For LaMg7 (P4/mmm), the biaxial strain in the (001) plane giving a strain normal to the plane of 2.4 %, within 0.2 %, was sought. The runs used PBEsol in the unnamed plane-wave code. Runs were available for -2, -1, +1 and +2 %, and only for these.

The first run, at +2 %, gave -2.2 %. The result up to this point was too low, and a crystal that is stretched in a plane usually gets thinner across it. The search accordingly moved to +1 %, where the value was -1.1 %. Taking a straight line through the previous two runs, the target lay at about -2.2 %. -2 % was the nearest setting available and gave 2.3 %. With this the target of 2.4 % was met within the tolerance, and the search stopped.